In this exercise I search 11 crystals that contain calcium for a transverse speed of sound of 2.79 km/s, within 0.08 km/s, calculating one candidate at a time with PBEsol in Quantum ESPRESSO.

Before starting, I list the volume per atom of the candidates, which earlier calculations have already provided.

```
candidate,volume per atom (Å³)
CaLi2SiO4 (I-42m),10.17
Ca2PbN2 (I4/mmm),17.04
CaMoO4 (I4_1/a),12.73
BaCa2Sb2 (P-3m1),37.56
CaNbNO2 (P4mm),13.37
Ca6Sb2AsN (Fm-3m),26.42
Ca3SiN (Pm-3m),21.33
CaLa (P4/mmm),37.06
Ca5Se4S (Immm),24.67
CaScSiH (P-6m2),18.53
SrCaBrN (P2/m),21.95
```

To pick candidates, I rely on what earlier results show for crystals that contain calcium: those with a larger volume per atom mostly have a lower transverse speed of sound.

Starting with CaScSiH, I find 3.22 km/s. The result is above the target. I therefore choose SrCaBrN, with a larger volume per atom of 21.95 Å³, and get 2.82 km/s. It matches the target of 2.79 km/s within the tolerance, so this is the crystal I was looking for.